Using MACE with MACE-MPA-0, we search for the biaxial strain in the (110) plane that gives Fe2CoGe (F-43m) an in-plane stress of 6.4 GPa, accepting any result within 0.8 GPa of this value. Only the settings -2, -1, +1 and +2 % are admissible in the runs, which means that the search proceeds over these values alone.

The search opens with a run at +1 %, which gives 3.5 GPa.
As the current result is too low and more stretching needs more tensile stress, the search continues on the side this indicates, with +2 %. That run gives 6.6 GPa.
This lies within the tolerance around the target of 6.4 GPa, so the search ends here after two runs.
From interpolation between the runs, a value of exactly 6.4 GPa corresponds to a setting of about +1.94 %.